Using PET-OMAD-S in UPET, we searched for the biaxial strain in the (001) plane that brings the strain normal to the plane of ZnAg (CsCl type) to -1.889 %, with a tolerance of 0.400 %. The calculations could only be carried out at -2, -1, +1 and +2 %, so the answer has to be read from these settings.

A first run at -1 % yielded 1.925 %. The value obtained so far was too high, and since a crystal that is stretched in a plane usually gets thinner across it, the search moved to +2 %, which gave -3.357 %.

A straight line through the last two runs reaches the target at about +1.2 %. The nearest available setting is +1 %, and the run there gave -1.757 %. The run at +1 % gave -1.757 %, which satisfies the target of -1.889 %. In total the search took three runs.